At which pressure does the density of NbNiSi2Ge2 (C2) come to 7.0 g/cm³, within 0.1 g/cm³? Calculations with PET-OMAD-S in UPET answer this. Calculations can be run only at the following settings: 0, 5, 10 and 20 GPa.

The first run, at 0 GPa, gives 6.8 g/cm³.

With the result too low, the choice of the next setting follows from the fact that pressure raises the density. Running 5 GPa gives 7.0 g/cm³.

This is within the tolerance, so the search ends here after two runs.